LiTiCrO4 (Imma): finding the right biaxial strain in the (010) plane for a target volume per atom

Here's the question. At what biaxial strain in the (010) plane does the volume per atom of LiTiCrO4 (Imma) reach 10.144 Å³, within 0.020 Å³? We answer it with PBEsol calculations in VASP. The choices are 0, +0.8, +1.6 and +2.4 %. Those are the only settings we can run.

First run: 0 %. Result: 10.026 Å³. The last value was too low. We know stretching a crystal usually gives it more volume. That tells us the side to search. +1.6 % is next, and it gives 10.256 Å³. Put a straight line through those two points. The target sits at roughly +0.82 %. We run +0.8 %, the nearest setting, and get 10.139 Å³. That is inside the tolerance. We end the search after three runs.